At which biaxial strain in the (0001) plane does AlGa2Sb3 (P3m1) reach a density of 4.83 g/cm³, within 0.01 g/cm³? We answer this with PBE calculations in VASP. Runs can only be done at -1.6, -0.8, 0, +0.8 and +1.6 %.

First, at 0 %: 4.90 g/cm³. Next comes +0.8 %, chosen because stretching a crystal usually lowers its density and the value so far is too high. This run gives 4.83 g/cm³. The target of 4.83 g/cm³ is thus met within the tolerance after two runs.